Goal: a maximum zone-centre phonon frequency without LO shift of 473.5 cm⁻¹ (tolerance 20.0 cm⁻¹) among 14 crystals that contain zinc. Method: SevenNet-0 in SevenNet, one candidate per run.

The volume per atom of each candidate is known from earlier calculations and is listed below.

```
candidate            volume per atom (Å³)
Na4Zn4AsP3 (P-43m)                   20.0
MgZnO2 (P-4m2)                       12.4
MgZnSnO4 (Imma)                      12.2
ZrZn3 (Cu3Au type)                   16.8
CaZnCd2O4 (Pm)                       16.0
Zn2Cd2SeS3 (P3m1)                    23.9
Mg2ZnCd2Te5 (R3m)                    34.2
ZnSnO2 (P3m1)                        16.2
MgZnGa4N4F4 (F-43m)                  12.5
ZnHgF4 (I4_1/amd)                    12.7
MgZnNF (P-6m2)                       12.4
Zn3Hg2Se5 (Imm2)                     26.4
Y3ZnTlP4 (P-43m)                     30.2
ZnF2 (rutile)                        12.2
```

To choose among the candidates, I rely on earlier results for crystals that contain zinc, which show that those with a larger volume per atom mostly have a lower maximum zone-centre phonon frequency without LO shift.

1. Starting candidate: Na4Zn4AsP3, result 287.3 cm⁻¹.
2. Since the value falls short of the target, I took MgZnSnO4, whose volume per atom is smaller at 12.2 Å³. The result was 607.9 cm⁻¹.
3. From a straight line through the last two results, the target lies at a volume per atom of about 15.5 Å³. The run for CaZnCd2O4, the nearest remaining candidate at 16.0 Å³, gave 475.9 cm⁻¹.

With this result inside the tolerance, I have found the crystal, after three runs.